**Screening crystals of four elements by minimum direct gap**

The aim is to find, among 12 crystals of four elements, one with a minimum direct gap of 3.026 eV, give or take 0.100 eV. Candidates are calculated one by one with r2SCAN in VASP 6.6.1. The geometries come from an earlier relaxation with PBEsol.

Already known for all candidates is the mean atomic mass, listed below.

\begin{tabular}{lr}
\hline
candidate & mean atomic mass (u) \\
\hline
SrHf2PbS6 (Amm2) & 84 \\
ZrHfGe2O8 (I-4m2) & 45 \\
SiGe2SnO8 (C2) & 35 \\
Li2AlInTe4 (I-4) & 83 \\
BaHfAl2O6 (P4/mmm) & 47 \\
MgTi2ZnO6 (Cm) & 28 \\
Ca2ScNbO6 (Pmm2) & 31 \\
Sc4AlInN6 (C2/m) & 34 \\
La2ScAlO6 (P-6m2) & 45 \\
GaInCu2O4 (P-3m1) & 47 \\
Al2GaBAs4 (P3m1) & 54 \\
Ga4InAsP4 (R3m) & 59 \\
\hline
\end{tabular}

Previous results for crystals of four elements point to a simple pattern. Where the mean atomic mass is higher, the minimum direct gap is mostly smaller, and the search follows that. Candidate one is GaInCu2O4, and it gives 1.469 eV. Below target. Next is Ca2ScNbO6, chosen for its lower mean atomic mass (31 u), and it gives 2.982 eV. This crystal fits the target, and the search ends here.